## Finding the pressure that gives GeO (Cmc2_1) a chosen minimum direct gap

In this part I wanted to find out at which pressure the minimum direct gap of GeO (Cmc2_1) reaches 2.01 eV, within 0.01 eV. To answer this I ran calculations with rev-vdW-DF2 in VASP 6.6.1. The settings available to me were 0, 1, 2 and 4 GPa, and no others.

The first calculation was at 2 GPa, and the result was 2.11 eV. The first result was too high. To see which direction would bring it down, I also calculated at 1 GPa and got 2.17 eV.

A straight line through the last two runs reaches the target at about 3.7 GPa. The nearest setting I could use was 4 GPa, and it gave 2.01 eV. The run at 4 GPa gave 2.01 eV, which is close enough to 2.01 eV. In total I needed three runs.